This section follows a search through 11 films with (100) faces for a minimum direct gap of 3.174 eV, with a tolerance of 0.100 eV, where each candidate was calculated in turn with PBE in the unnamed code. The following table gathers the mean nearest-neighbour distance of the candidates, taken from earlier calculations.

| candidate | crystal structure | film | mean nearest-neighbour distance (Å) |
|---|---|---|---|
| AuPS4(100) | I-4 | 16.4 Å | 2.1218 |
| GaAlAs2(100) | Pmn2_1 | 6.1 Å | 2.4700 |
| Li3PSe2S2(100) | P-42_1m | 15.4 Å | 2.2710 |
| Mg2SnO4(100) | Pbam | 13.0 Å | 2.0163 |
| Sr2ZrHfO6(100) | I4/m | 11.6 Å | 2.1322 |
| CsAuBr3(100) | I4/mmm | 15.9 Å | 2.7651 |
| AlGaTeO6(100) | P-42_1m | 6.9 Å | 1.8870 |
| BaLi2GeS4(100) | I-42m | 13.4 Å | 2.4123 |
| SiGe2Pb(100) | Pmn2_1 | 4.2 Å | 2.5548 |
| Pb6Te2SeS3(100) | C2/m | 19.8 Å | 2.9365 |
| Li2GeO3(100) | Cmc2_1 | 9.7 Å | 1.8091 |

Among films with (100) faces, a larger mean nearest-neighbour distance has mostly gone along with a smaller minimum direct gap in earlier results, which served as a guide in this search.

The first candidate is GaAlAs2(100), whose minimum direct gap comes out as 0.384 eV. Since the result lies below the target, the next candidate has a smaller mean nearest-neighbour distance. It is Li2GeO3(100), at 1.8091 Å, and it gives 3.670 eV. Drawing a straight line through the last two points gives a mean nearest-neighbour distance of roughly 1.9089 Å for the target, and the nearest remaining candidate, AlGaTeO6(100) (1.8870 Å), yields 1.218 eV. No untried candidate lies in the range where the search now points. The results so far, read together with the guiding rule, indicate a mean nearest-neighbour distance between 1.8091 Å and 1.8870 Å for the wanted crystal, and every candidate not yet computed lies outside it. The search therefore concludes here, with Li2GeO3(100) at 3.670 eV as the closest result.